The aim here is to find the biaxial strain in the (0001) plane at which NbSi5Ge3C3 (P3m1) has a density of 3.90 g/cm³, to within 0.01 g/cm³. The runs were done with GFN1-xTB in tblite. Bear in mind that we can only look at 0, +1.2, +2.4 and +3.6 %, since those are the settings for which runs can be done here.

A first calculation at 0 % yields 4.08 g/cm³.

The value so far is too high. Since stretching a crystal usually lowers its density, the next setting to try is +1.2 %, which gives 4.02 g/cm³.

From the last two runs, a linear estimate places the target at about +3.6 %. At +3.6 %, the closest available setting, the result is 3.91 g/cm³.

That is close enough to the target of 3.90 g/cm³, and the search ends.